At which share of P replaced by N does the volume per atom of GaP (wurtzite) come to 19.2 Å³, within 0.5 Å³? This is determined here with PET-OMat-S calculations carried out in UPET. For this question, the available settings are 0, 16.7, 66.7, 83.3 and 100 %. Runs at any setting in between cannot be made.

Starting at 66.7 %, the calculation returns 14.3 Å³. The result so far is too low, but with only one point the direction of change is not yet known. A second run at 16.7 % gives 19.1 Å³. This result lies close enough to the target, so no further runs are needed.